The aim is to find the biaxial strain in the (0001) plane at which MgCdPI (P3m1) attains an in-plane stress of -1.06 GPa (tolerance 0.10 GPa). Calculations with PBE+D3(BJ) in GPAW 26.7.0 are used to answer this. The admissible settings are limited to -1, -0.5, +0.5 and +1 %.

The first run, at -0.5 %, gives -0.50 GPa.
At this stage the result is too high. It is known that more stretching needs more tensile stress. The search therefore moves to -1 %, where the value is -1.06 GPa.
The target is thereby reached within the tolerance, which ends the search after a total of two runs.